# Required biaxial strain in the (001) plane for a given maximum zone-centre phonon frequency without LO shift of TaAgO3 (cubic perovskite)

I need the biaxial strain in the (001) plane at which TaAgO3 (cubic perovskite) has a maximum zone-centre phonon frequency without LO shift of 651 cm⁻¹, with a tolerance of 7 cm⁻¹. To find it I ran PBEsol calculations in VASP at several settings. For this check, calculations are possible at -3, -2, -1 and 0 % only, and I cannot add intermediate settings.

At 0 % the result is 563 cm⁻¹. I began at one end of the available settings. The value was too low, so the only settings left to try were on one side, and I continued with −1 %. It gave 604 cm⁻¹.

The straight line through the last two results meets the target at about −2.1 %. At −2 %, the closest setting, the result is 649 cm⁻¹. That is within tolerance, so I stopped there.